Tuning the minimum direct gap of MgTe (wurtzite) by strain along [0001] under uniaxial stress

The question addressed is which strain along [0001] under uniaxial stress brings the minimum direct gap of MgTe (wurtzite) to 2.37 eV, within 0.01 eV. Answers are obtained from PBE calculations carried out in VASP. Calculations are available only at the following settings: 0, +0.8, +1.6 and +2.4 %.

Starting at +2.4 %, one obtains 2.24 eV. The initial calculation was made at an extreme setting and produced a value below the target. This leaves only settings on one side, and the search proceeds to +0.8 %, for which the result is 2.33 eV. The last two results, joined by a straight line, point to about +0.09 %. Calculation at the nearest available setting, 0 %, returns 2.37 eV. This is within the tolerance around the target, and no further runs are needed. The search required three runs in total.